The question addressed here is what pressure gives ZrO (P-62m) a volume per atom of 12.694 Å³, allowing a deviation of 0.060 Å³. It is answered by calculations with r2SCAN in GPAW 26.7.0. Calculations are available only at 0, 5, 10, 15 and 20 GPa.

The first run, at 0 GPa, gives 12.817 Å³. The result up to this point is too high. Given that pressure lowers the volume per atom, the setting 10 GPa is taken next, and it gives 12.269 Å³.

The next setting, 5 GPa, lies between 0 GPa and 10 GPa, whose results straddle the target. It gives 12.528 Å³. The results for 0 GPa and 5 GPa, which are neighbours among the available settings, lie on opposite sides of 12.694 Å³, and neither is within the tolerance. The closest result is that of 0 GPa, namely 12.817 Å³. Drawing a straight line between the two results, the target is met at about 2.1 GPa.